Screening crystals of space group P4/nmm that contain cobalt for a target maximum atomic spin moment

Among 11 crystals of space group P4/nmm that contain cobalt, we seek one with a maximum atomic spin moment of 2.4 μB (within 0.1 μB). Candidates are calculated singly, with PBEsol in VASP 6.6.1, until one meets this. The following table shows the volume per atom of the candidates, as found in earlier calculations.

| candidate | volume per atom (Å³) |
|---|---|
| FeCo | 10.798 |
| AlFe2Co4Ge | 11.214 |
| TiCo | 12.974 |
| AlInFe2Co4 | 11.934 |
| ZnAlFe2Co4 | 11.048 |
| CoNiPt4 | 13.605 |
| ZnFe2Co4Si | 10.848 |
| CoRh | 12.040 |
| AlFe2Co4Si | 10.921 |
| CoAg | 13.590 |
| FeCoPtMo | 12.942 |

Within crystals of space group P4/nmm that contain cobalt, earlier calculations suggest that a larger volume per atom usually comes with a smaller maximum atomic spin moment. That tendency guides which candidate is tried next.

First, TiCo is calculated, giving 1.0 μB. As the result lies below the target, the next choice is FeCo, with a smaller volume per atom of 10.798 Å³. It gives 2.4 μB. Since this agrees with 2.4 μB, the crystal sought has been found, after two runs.